Target: a volume per atom of 13.358 Å³ for Sr2ZrHfO6 (P4/mmm), within 0.070 Å³. Setting: pressure. Method: PBEsol in VASP 6.6.1. Calculations are available only at 0, 2.5, 5 and 10 GPa.

The search begins at 0 GPa, with a result of 13.933 Å³. So far the value is too high. The next setting is 5 GPa, chosen because pressure lowers the volume per atom. It gives 13.553 Å³. The direction is right. The step was not large enough, so we continue to 10 GPa. It gives 13.222 Å³. Between the neighbouring settings 5 GPa and 10 GPa, the result passes through the target of 13.358 Å³. Neither setting is within the tolerance. The nearest result is 13.222 Å³ at 10 GPa. By linear interpolation, the target would be reached at about 7.9 GPa.

The runs are summarized below in the order performed.

```
pressure (GPa)  volume per atom (Å³)
0                             13.933
5                             13.553
10                            13.222
```